The task for AlI3 (single layer) is to find the biaxial strain in its plane that brings its mean nearest-neighbour distance to 2.8000 Å, within 0.0010 Å, using PBE calculations in GPAW. We can run at 0, +1, +2 and +3 %, with nothing in between.

Starting point 0 % yields 2.7818 Å.

Result too low at this point. It is known that stretching a crystal usually moves its atoms apart. Following that, +2 % was tried and gave 2.7996 Å.

Close enough to 2.8000 Å. Done after two runs.